At which biaxial strain in the (111) plane does the band gap of TiRuTe (half-Heusler) come to 0.554 eV, within 0.010 eV? To answer this, PBEsol calculations are run in CP2K 2026.2 at several settings. Before these calculations, the structures had been relaxed with a different method, r2SCAN. Only the settings 0, +1.5, +3 and +4.5 % can be computed.

Starting at 0 %, the calculation returns 0.760 eV. With the first run at the edge of the available settings already too high, the search can only continue in one direction. It proceeds to +1.5 %, where the result is 0.636 eV. From the last two runs, a linear estimate puts the target at about +2.5 %. The run is made at +3 %, the nearest available setting, and gives 0.548 eV. That is close enough to the target of 0.554 eV, and the search stops after three runs.